# Locating a wanted density among crystals of space group Pm-3m

Among 14 crystals of space group Pm-3m, which one has a density of 6.30 g/cm³ to within 0.10 g/cm³? I find out by calculating candidates one by one with PBEsol, in GPAW. For every candidate I already have the mean atomic mass, as the following table shows.

```
candidate,mean atomic mass (u)
Lu3InC,130.35
Pb4Te3Se,161.32
Ca3PN,33.04
Ge4Se3S,69.94
Mn3SnC,59.11
CdNi3C,60.10
SrPb3F8,71.77
Mn3AlC,40.76
MgAg3C,71.99
Sn3PbSe4,109.90
AlFe3B,41.07
Al3RhN,39.57
Nb4N,77.13
Sr3PbO,97.21
```

The choice is guided by a trend seen earlier for crystals of space group Pm-3m. Where the mean atomic mass is higher, the density is mostly higher as well.

For SrPb3F8, the first candidate, the result is 7.11 g/cm³. Since the result lies above the target, I choose a candidate with a lower mean atomic mass. It is Mn3SnC (59.11 u), and the result is 8.60 g/cm³. Contrary to the rule of thumb, Mn3SnC lands further from the target. The mean atomic mass evidently does not decide everything, and the search goes on. To bring the value down I take Ca3PN, whose mean atomic mass of 33.04 u is lower. It yields 2.69 g/cm³. Drawing a straight line through the two latest results, I expect the target at a mean atomic mass of roughly 48.96 u. Among those left, AlFe3B, at 41.07 u, is nearest, and I obtain 6.27 g/cm³. This crystal meets the target of 6.30 g/cm³, so the search ends here.